**On the strain along the line at right angles to a shortest lattice vector under uniaxial stress required for a given minimum direct gap of Bi3SbSe6 (single layer)**

Which strain along the line at right angles to a shortest lattice vector under uniaxial stress brings the minimum direct gap of Bi3SbSe6 (single layer) to 1.02 eV, within 0.01 eV? Calculations with PBEsol in VASP 6.6.1 can answer this. Please keep in mind that only -1, 0, +1 and +2 % can be computed. Intermediate settings are not accessible.

At 0 %, the calculation gives 1.05 eV.

The value is above the target. Since one point does not indicate the direction, I tried +1 % next, which gave 1.02 eV.

The result is within the tolerance, which ends the search after two runs.